**Screening crystals of three elements by shear modulus**

Here the question is which of 11 crystals of three elements has a shear modulus of 118.3 GPa, within 5.0 GPa. To answer it, I calculate the shear modulus with PET-OMAD-S in UPET, one crystal at a time. Earlier calculations give the mean nearest-neighbour distance of each candidate, listed in the table below.

```
candidate  structure  mean nearest-neighbour distance (Å)
Li2MgPb      Heusler                               2.9166
In3SbP2       C222_1                               2.5950
Al3BN4         P-43m                               1.7352
ZrHfN2         P-6m2                               2.2531
HfSn5N8        F-43m                               2.1129
Ga3As2N        I-4m2                               2.2401
MgZnSe2         P3m1                               2.4738
Cd5SeS4           Cm                               2.5330
ZrTiN         Pmn2_1                               2.1351
Ca4SiBr4       P-43m                               2.9023
Y3Zn2Tl        P-3m1                               3.0394
```

For crystals of three elements, earlier results suggest that the shear modulus is mostly lower where the mean nearest-neighbour distance is larger. I let this guide the search.

I start with Y3Zn2Tl, whose shear modulus comes out as 28.2 GPa. To bring the value up, I go to a crystal with a smaller mean nearest-neighbour distance: MgZnSe2 (2.4738 Å). It gives 17.7 GPa. For MgZnSe2 the result went against the rule of thumb and away from the target. This tells me that more than the mean nearest-neighbour distance matters, and I go on with the search. To bring the value up, I go to a crystal with a smaller mean nearest-neighbour distance: Al3BN4 (1.7352 Å). It gives 159.2 GPa. The result lies above the target. Next I take ZrTiN, with a larger mean nearest-neighbour distance of 2.1351 Å, and obtain 119.6 GPa. This crystal meets the requirement, so no further candidates need to be checked.